Which of 14 crystals of space group P-6m2 that contain nitrogen has a density of states near the Fermi level of 0.15 states/eV per atom, within 0.02 states/eV per atom? This was determined by calculating the density of states near the Fermi level of one candidate at a time in VASP 6.6.1 with r2SCAN+rVV10. All structures were relaxed with rev-vdW-DF2 before these calculations were carried out.

Values of mean atomic mass are known in advance for all candidates and are shown below.

```
candidate  mean atomic mass (u)
InB3N4                     25.4
HgSnPN                     91.1
B3SbN4                     26.3
CdGeN2                     53.3
HgSiPN                     68.4
CaSiN2                     24.0
SrSiN2                     35.9
SiGeN2                     32.2
BaSiN2                     48.4
SiPbN2                     65.8
CoBN2                      24.4
ScB3N4                     16.7
FeBN2                      23.7
NiBN2                      24.4
```

Since earlier results for crystals of space group P-6m2 that contain nitrogen show that a higher density of states near the Fermi level is mostly found together with a higher mean atomic mass, the candidates were chosen accordingly. For NiBN2, taken as the first candidate, 0.42 states/eV per atom is obtained. To bring the result down, ScB3N4 was tried, having a lower mean atomic mass of 16.7 u. It gives 0.14 states/eV per atom. The search therefore stops here, since this is the crystal that was sought.